A search over the biaxial strain in the (001) plane for a desired density in ZnGa2Se4 (I-4)

The question considered here is which biaxial strain in the (001) plane brings the density of ZnGa2Se4 (I-4) to 5.06 g/cm³, to within 0.01 g/cm³. It is answered by calculations in GPAW with r2SCAN. Runs were possible at -2, -1, 0, +1 and +2 % only, and the discussion below is confined to these settings.

The search begins at +2 %, where the result is 5.02 g/cm³. At 0 %, the calculation gives 5.12 g/cm³. This setting was selected because the preceding value was too low and because stretching a crystal usually lowers its density. A linear estimate based on the last two runs places the target near +1.2 %. The closest setting that can be used is +1 %, and there the result is 5.06 g/cm³. The deviation from the target is within the tolerance. The search is accordingly complete after three runs.